The target is a mean nearest-neighbour distance of 1.97 Å, within 0.02 Å, among 10 crystals that contain titanium. Calculations with SCAN in VASP were done for one candidate at a time.

For each candidate, the known mean atomic mass is shown in the table below.

```
candidate  structure  mean atomic mass (u)
Sr2HfTiO6     P4/mmm                 49.76
Hf4TiN5         C2/m                 83.19
Ba2ZrTiO6     P4/mmm                 50.97
Ti2SiGe         Pmma                 49.11
Ca2HfTiO6     P4/mmm                 40.25
TiTaVSi6          P2                 49.81
BaTiO3          P4mm                 46.64
SrTiAl2O6     P4/mmm                 28.54
Ba2HfTiO6     P4/mmm                 59.70
TiMoCN           R3m                 42.46
```

For crystals that contain titanium, earlier results suggest that a higher mean atomic mass usually goes with a larger mean nearest-neighbour distance. This trend helped to decide which candidate to try next. The search started with Ca2HfTiO6, giving a mean nearest-neighbour distance of 2.11 Å. Since the result is too high, I moved to SrTiAl2O6, whose mean atomic mass is lower at 28.54 u, and this gives 1.96 Å. Since this is within the tolerance, the search ended here with the crystal that was being looked for, having needed two runs.